This search looks for the share of Si replaced by Ge at which the Young's modulus of Si (diamond) comes to 151.3 GPa, to within 1.0 GPa. PBEsol calculations, run in GPAW 26.7.0. The available settings are 0, 25, 50 and 75 %, and no others can be run.

Run 1: 75 %, result 128.1 GPa.

Starting at an end of the range gave a value that was too low. That leaves settings on one side only. The next run uses 50 % and gives 137.7 GPa.

The last two runs put the target at about 15 % on a straight line. The closest setting, 25 %, gives 143.8 GPa.

The last step helped but fell short. Going on to 0 % gives 150.9 GPa.

This result is close enough to 151.3 GPa, and the search ends.